Goal: a density of 7.32 g/cm³ (within 0.02 g/cm³) for Nb3CS2 (P-3m1), to be reached by adjusting the pressure. All runs used PBEsol in VASP. Only the settings 0, 3, 6, 9 and 12 GPa were available for runs.

The series began at 3 GPa, with a result of 7.12 g/cm³. Result too low. Because pressure raises the density, the search moved to 9 GPa, which returned 7.32 g/cm³. That met the target within the tolerance. The search was closed after two runs.